Using PBE in CP2K 2026.2, we look for the biaxial strain in the (001) plane that brings the maximum atomic spin moment of Sr2MnHgO4 (P4/mmm) to 2.77 μB, within 0.01 μB. Keep in mind that the settings are fixed in advance. Only 0, +1.5, +3 and +4.5 % can be used.

The search begins with a run at 0 %, which gives 2.68 μB. The first run was made at an extreme setting, and the result was below the target. This leaves settings on one side only. We therefore try +3 % next and obtain 2.74 μB. If we draw a straight line through the last two results, it meets the target at roughly +4.5 %. We use the closest setting, +4.5 %, and obtain 2.77 μB. With this result close enough to 2.77 μB, the search ends after three runs.